The task is to find the biaxial strain in the (001) plane at which Sc2SiGeO7 (Cm) has a volume per atom of 12.063 Å³, to within 0.030 Å³. Calculations with MACE-MPA-0+D3(BJ), run in MACE 0.3.16, are used for this. Runs can be carried out at -3, -1.5, 0, +1.5 and +3 %, and at no other setting.

We begin at +3 %, which yields 12.459 Å³. So far the value is too high. It is known that stretching a crystal usually gives it more volume. The search therefore moves to +1.5 %, with the result 12.297 Å³.

A linear estimate gives about -0.7 %. The next run uses the nearest available setting, 0 %, and yields 12.129 Å³. The last step went in the right direction but not far enough. The next run is at -1.5 %, further on, and gives 11.954 Å³. Thus no setting qualifies. The target of 12.063 Å³ is bracketed by -1.5 % and 0 %, adjacent in the list of settings, and both fall outside the tolerance. Closest: 0 %, with 12.129 Å³. Linear interpolation between the two results: about -0.6 %.